**Screening crystals of space group P3m1 that contain antimony for a target Drude plasma energy**

Which of 14 crystals of space group P3m1 that contain antimony reaches a Drude plasma energy of 5.26 eV, within 0.08 eV? To answer this, I computed the Drude plasma energy of one candidate at a time with PBEsol in the unnamed code.

From earlier calculations, I compiled the volume per atom of all candidates, as listed below.

| candidate | volume per atom (Å³) |
|---|---|
| Al3SbN2 | 14.833 |
| InAu2SnSb | 23.857 |
| CuPdSnSb | 19.238 |
| Ga2SbAsN2 | 17.091 |
| InCuAuSb | 20.269 |
| AgPdSnSb | 21.409 |
| AuPdSiSb | 19.156 |
| AuPd2SnSb | 19.383 |
| AuPdSnSb | 21.326 |
| AgSb | 21.792 |
| InAgAu2Sb | 21.928 |
| NiAuSnSb | 19.536 |
| CuPd2Sb | 16.388 |
| InAgAuSb | 22.451 |

The choice of candidates was guided by earlier results for crystals of space group P3m1 that contain antimony, in which a larger volume per atom was mostly accompanied by a higher Drude plasma energy.

The search opened with AuPd2SnSb, which yielded 5.38 eV. That is too high. Moving to a smaller volume per atom, I calculated AuPdSiSb, whose volume per atom is 19.156 Å³, and found 6.64 eV. The result for AuPdSiSb moved away from the target, contrary to the rule of thumb, so the volume per atom is evidently not all that matters. I continued the search nonetheless. With the result too high, I selected CuPd2Sb, which has a smaller volume per atom of 16.388 Å³. It yielded 5.22 eV. This agrees with 5.26 eV within the tolerance, so no further candidates needed to be examined.